Which of 14 crystals that contain antimony has a mean nearest-neighbour distance of 2.94 Å, within 0.05 Å? I calculate the mean nearest-neighbour distance with PET-OMAD-S in UPET, one candidate at a time. Each candidate's mean atomic mass is known beforehand and appears below.

| candidate | mean atomic mass (u) |
|---|---|
| Al4SbAsP2 (Pmm2) | 46 |
| TiCdSb2 (R3m) | 101 |
| GaB2SbN2 (P3m1) | 40 |
| Na3Sb (P6_3/mmc) | 48 |
| AlGaInSb3 (Cm) | 96 |
| InSb2AsTe4Se2 (Imm2) | 110 |
| InSbO2 (R-3m) | 67 |
| VSbO4 (P4/nbm) | 39 |
| GaSb (NiAs type) | 96 |
| BaSbCl (Cc) | 98 |
| Ga4Sb3P (P-43m) | 84 |
| La5Sb3 (P6_3/mcm) | 132 |
| ZnSiSb2 (I-42d) | 84 |
| ZnSnSb2 (I-42d) | 107 |

Among crystals that contain antimony, those with a higher mean atomic mass have mostly shown a larger mean nearest-neighbour distance in earlier results. I relied on this when selecting candidates. The first candidate is AlGaInSb3, with a mean nearest-neighbour distance of 2.69 Å. To bring the value up, I pick InSb2AsTe4Se2, with a higher mean atomic mass (110 u), and get 2.91 Å. It matches the target of 2.94 Å, so the search ends with this crystal.